For BaClF (P4/nmm), we search for the pressure that gives a Young's modulus of 64.88 GPa within 0.80 GPa. The calculations use PET-OMAD-S in UPET 0.3.1. Calculations are possible at 0, 1.5, 3 and 6 GPa and at no intermediate or further settings.

We start at 0 GPa and obtain 49.92 GPa. A first result below the target at the outermost setting leaves only one direction open. The search therefore turns to 3 GPa and finds 59.02 GPa.

A linear estimate from the last two runs places the target near 4.9 GPa. We run at 6 GPa, the closest setting available, and obtain 65.37 GPa. The result meets the target within the tolerance, and the search stops after three runs.